The aim was to find the pressure at which the density of AlGaB2N4 (P3m1) reached 4.65 g/cm³, within 0.03 g/cm³. Calculations with rev-vdW-DF2 in VASP 6.6.1 were used. Runs were possible only at 0, 2, 4 and 8 GPa.

Run 1 was made at 0 GPa and gave 3.43 g/cm³.
The last value came out too low. As pressure raises the density, the appropriate side was clear, and 4 GPa produced 4.55 g/cm³.
Since the last step had not gone far enough, the search continued to 8 GPa, which gave 4.63 g/cm³.
The tolerance was met at this point, and the search for 4.65 g/cm³ was complete.